**Which of the crystals that contain strontium has the wanted longitudinal speed of sound**

The task is to find, among 11 crystals that contain strontium, one with a longitudinal speed of sound of 3.591 km/s, give or take 0.060 km/s. Each candidate is calculated in turn with PBE in Quantum ESPRESSO. The following table lists the known mean atomic mass of each candidate:

| candidate | mean atomic mass (u) |
|---|---|
| BaSrSO (P4/mmm) | 68.25 |
| SrTi2PbO6 (Pmm2) | 48.65 |
| SrS (rock salt) | 59.84 |
| Sr2SeS (P4/mmm) | 71.57 |
| Sr4SeS3 (Pm-3m) | 65.70 |
| BaSrCl2F2 (Imma) | 55.64 |
| Sr6BiAsN2 (Fm-3m) | 83.76 |
| SrTe (rock salt) | 107.61 |
| SrPbCl4 (R-3m) | 72.77 |
| SrSe (rock salt) | 83.30 |
| SrO (rock salt) | 51.81 |

In earlier results for crystals that contain strontium, those with a higher mean atomic mass mostly had a lower longitudinal speed of sound. This rule shapes which candidate comes next.

The search opens with BaSrCl2F2. Its longitudinal speed of sound is 4.008 km/s.

The result is too high. The next pick is BaSrSO, with a higher mean atomic mass of 68.25 u. It returns 4.719 km/s.

The guide misleads here. The result for BaSrSO moved away from the target, showing that the mean atomic mass is not everything. We keep going. To bring the value down, SrTe is chosen (mean atomic mass 107.61 u, higher). Result: 3.553 km/s.

The result falls within the tolerance. This is the crystal the search set out to find.